Locating a crystal with a chosen band gap among crystals that contain oxygen

Aim of this experiment: find, among 13 crystals that contain oxygen, one with a band gap of 3.81 eV (tolerance 0.20 eV). Method: revPBE+D3(BJ) in CP2K, one candidate after the other.

For each candidate, the volume per atom is known from previous calculations, as listed here.

| candidate | structure | volume per atom (Å³) |
|---|---|---|
| Ba3Ca3AlBiO2 | P-4m2 | 27.55 |
| SiO2 | rutile | 7.82 |
| GeSnO4 | I-4m2 | 12.49 |
| SiGeSn2O8 | P2/m | 10.55 |
| RbKAl2Ge2O8 | P3 | 15.85 |
| La2MgBiO6 | R-3 | 14.43 |
| RbNaO | P4/nmm | 22.62 |
| BiIO | P4/nmm | 23.95 |
| LuAl2GaO6 | R3 | 10.01 |
| SrHg2SnO5 | P3m1 | 14.58 |
| Ca3PbO | Pm-3m | 22.38 |
| CdO | wurtzite | 16.79 |
| Al2O3 | R-3c | 8.45 |

Previous results for crystals that contain oxygen suggest a rule we can use here: a larger volume per atom mostly comes with a smaller band gap. We pick candidates accordingly.

We start with SiGeSn2O8 and obtain a band gap of 1.10 eV.

Too low. The next candidate should have a smaller volume per atom, so we take SiO2, whose volume per atom is 7.82 Å³. Result: 5.36 eV.

Linear estimate from the last two points: a volume per atom of about 8.81 Å³. The closest remaining candidate is Al2O3, at 8.45 Å³, and it yields 6.35 eV.

Al2O3 does not follow the rule of thumb: its result lies further from the target. This shows that the volume per atom is not all that matters. The search continues. We are above the target and go to a larger volume per atom: the calculation for LuAl2GaO6, with a volume per atom of 10.01 Å³, yields 3.92 eV.

This value matches the target of 3.81 eV, so the crystal is the one sought, and we stop here.